The task is to find which of 8 crystals with the Heusler structure that contain tin has an elastic constant C44 of 55.9 GPa, give or take 1.0 GPa. Each candidate is calculated in turn with SevenNet-l3i5, using SevenNet 0.13.0. The starting point is the volume per atom of each candidate, which earlier calculations have already supplied:

```json
[
  {"candidate": "Ni2AgSn", "volume per atom (Å³)": 14.88},
  {"candidate": "Ni2PtSn", "volume per atom (Å³)": 14.12},
  {"candidate": "MnAg2Sn", "volume per atom (Å³)": 18.79},
  {"candidate": "Ni2WSn", "volume per atom (Å³)": 14.19},
  {"candidate": "Ni2AuSn", "volume per atom (Å³)": 14.86},
  {"candidate": "AgPd2Sn", "volume per atom (Å³)": 17.25},
  {"candidate": "MgNi2Sn", "volume per atom (Å³)": 14.60},
  {"candidate": "Ni2CuSn", "volume per atom (Å³)": 13.30}
]
```

In earlier results for crystals with the Heusler structure that contain tin, the volume per atom and the elastic constant C44 have mostly moved in opposite directions, so that a larger volume per atom meant a lower elastic constant C44. The search follows this trend.

1. For Ni2AuSn, tried first, the elastic constant C44 is 37.9 GPa.
2. Since the value falls short, the search moves to Ni2CuSn, whose volume per atom of 13.30 Å³ is smaller. It gives 69.8 GPa.
3. Following a straight line through the latest pair of results gives a volume per atom of about 13.98 Å³. At 14.12 Å³, Ni2PtSn is the closest candidate left, and it gives 56.2 GPa.

With this, the target of 55.9 GPa is met within the tolerance, and the search among the crystals is over.